### Volume per atom among crystals that contain zinc

The task is to find, among 10 crystals that contain zinc, one with a volume per atom of 13.03 Å³, within 0.40 Å³. Candidates are calculated one by one with PBE+U in VASP 6.6.1. Known beforehand: the mean atomic mass of every candidate.

| candidate | structure | mean atomic mass (u) |
|---|---|---|
| Eu4Zn3Si5 | P-6m2 | 79 |
| Ca3MnZnO6 | R-3c | 31 |
| EuZnW2O8 | P2/c | 59 |
| MgMn3Zn4O8 | Cm | 36 |
| ZnCo4O7 | C2/c | 34 |
| Eu2Zn3Hg6 | R-3c | 155 |
| Zn4FeCo3O8 | Cm | 39 |
| EuZn4Cu | Cmmm | 80 |
| MnZnSnO4 | Pnma | 43 |
| GdZn12Be | Fm-3c | 68 |

Earlier data on crystals that contain zinc help here. Those with a higher mean atomic mass tend to have a larger volume per atom. So the mean atomic mass points to the next candidate.

First candidate: Ca3MnZnO6, giving 11.95 Å³. The value falls short. The choice moves to a higher mean atomic mass: Zn4FeCo3O8, at 39 u. It gives 12.44 Å³. The last two results define a straight line. It meets the target near a mean atomic mass of 49 u. Closest left: MnZnSnO4, at 43 u, giving 13.14 Å³. This crystal matches the target 13.03 Å³. The search stops after three runs.